Tuning the volume per atom of LaHfNO2 (I2_12_12_1) by strain along [010] under uniaxial stress

Which strain along [010] under uniaxial stress brings the volume per atom of LaHfNO2 (I2_12_12_1) to 13.579 Å³, within 0.010 Å³? PBEsol calculations in the unnamed plane-wave code are made at several settings to find out. The available settings are limited to -2, -1, 0, +1 and +2 %.

At 0 %, the first result is 13.679 Å³. So far the value was too high. The next setting, -2 %, lies on the side indicated by the fact that stretching a crystal usually gives it more volume. Its result was 13.585 Å³. The value is close enough to the target, so no further run is needed. The search took two runs.